Using PBEsol in VASP, I search for the biaxial strain in the (11-20) plane at which the minimum direct gap of Sc2AlGaO6 (P-6m2) equals 3.49 eV, within 0.02 eV. The settings at which I am able to carry out runs are -3.6, -2.4, -1.2 and 0 %.

The first run, at 0 %, gives 3.35 eV.

The first run sat at one end of the available settings and fell short. That leaves me settings on one side only. The next is −1.2 %, and it gives 3.48 eV. This result, 3.48 eV at −1.2 %, is within the tolerance, so the search ends after two runs.